## Finding a target Debye temperature among crystals that contain germanium

We look for a Debye temperature of 507 K, within 10 K, among 11 crystals that contain germanium. Each candidate is calculated in turn with LDA in the unnamed code.

The table below collects the mean nearest-neighbour distance for every candidate, as found in earlier calculations.

| candidate | mean nearest-neighbour distance (Å) |
|---|---|
| GeTe (rock salt) | 2.932 |
| GeTe (R3m) | 2.815 |
| SiGe3N4O2 (P1) | 1.721 |
| WGe2 (I4/mmm) | 2.655 |
| Ge2SeS3 (R-3m) | 2.422 |
| YNbSiGeO8 (I-4m2) | 1.752 |
| GeSnSeS3 (C2/m) | 2.457 |
| Si7Ge8Sn (F-43m) | 2.393 |
| Si7Ge7SnC (R3m) | 2.250 |
| MgGeO3 (R-3) | 1.883 |
| LaNbSiGeO8 (I-4m2) | 1.773 |

Among crystals that contain germanium, a larger mean nearest-neighbour distance has mostly gone with a lower Debye temperature in earlier results. The search uses this to pick candidates.

Candidate 1 is MgGeO3. The calculation gives 717 K. Above the target. Next is GeSnSeS3, with a mean nearest-neighbour distance of 2.457 Å, which is larger. The calculation gives 295 K. The linear estimate from the last two results is a mean nearest-neighbour distance of about 2.169 Å. The closest remaining candidate is Si7Ge7SnC (2.250 Å). It gives 431 K. The runs are finished, with no crystal reaching the target. The search rule and the results collected so far suggest a mean nearest-neighbour distance between 1.883 Å and 2.250 Å. Among the candidates not yet tried, none falls between these two values. The best result came from Si7Ge7SnC, at 431 K.